Among 11 crystals that contain barium, a crystal with a formation energy of -3.055 eV/atom ± 0.100 eV/atom is sought. Candidates are calculated one after another using SevenNet 0.13.0 at the SevenNet-0 level. The table below lists the candidates together with their mean atomic mass, which is available beforehand.

| candidate | mean atomic mass (u) |
|---|---|
| Ba4ZrSn3O12 (Im-3m) | 59.4 |
| BaInF3 (cubic perovskite) | 61.8 |
| Ba2ZrRuO6 (Fm-3m) | 56.3 |
| Ba2Sr2BiSb (Imm2) | 130.1 |
| BaSr2Sn3O9 (P4/mmm) | 54.2 |
| Ba2Au3Sb3O8 (R32) | 84.9 |
| BaNi2GeAs (C2/m) | 80.5 |
| Ba2Na4SrCaBi4 (C2/m) | 110.9 |
| BaCa2Ti3O9 (Cmmm) | 33.7 |
| Ba2HfTiO6 (P4mm) | 59.7 |
| BaSrTi2O6 (P4/mmm) | 41.7 |

Earlier results for crystals that contain barium show that those with a higher mean atomic mass mostly have a higher formation energy. This is used to guide the choice of candidates.

BaInF3 was calculated first and yielded -2.445 eV/atom.

To bring the value down, the search moved to a lower mean atomic mass: BaSrTi2O6, with 41.7 u, gave -3.154 eV/atom.

The result lies within the tolerance, and the crystal is taken as the one that was looked for.